We search 15 crystals of space group I4/mmm that contain fluorine for a formation energy of -2.08 eV/atom, allowing 0.07 eV/atom. One candidate at a time is calculated with SevenNet-0 in SevenNet.

The volume per atom of every candidate is already known from earlier calculations. The table lists these values.

```
candidate     volume per atom (Å³)
Sr2TiN2F2                     15.1
Sr2Ti2Bi2OF2                  20.8
Ba3In2O5F2                    17.5
Li5Br4F                       20.2
Cd3Br4F2                      31.4
SrPb2F6                       18.8
Sr2CaMgF8                     14.4
HgPb2F6                       16.8
Sr2Ti2Sb2OF2                  20.0
ZnPb2F6                       14.6
Ba3Sc2O5F2                    16.6
Ba3Y2O5F2                     18.8
MgPb2F6                       14.2
CdPb2F6                       16.1
Na5Br4F                       26.9
```

For crystals of space group I4/mmm that contain fluorine, earlier results link volume per atom and formation energy: where the volume per atom is larger, the formation energy is mostly higher. This trend guides the choice. We start with ZnPb2F6 and obtain -2.29 eV/atom. The result is too low. With a larger volume per atom of 16.6 Å³, Ba3Sc2O5F2 is next and gives -3.38 eV/atom. For Ba3Sc2O5F2, the result lies further from the target than before. This shows that the volume per atom does not determine everything. Since the value falls short, a candidate with a larger volume per atom comes next. That is Sr2Ti2Bi2OF2 (20.8 Å³), which gives -2.12 eV/atom. That meets the tolerance. The search ends here after three runs.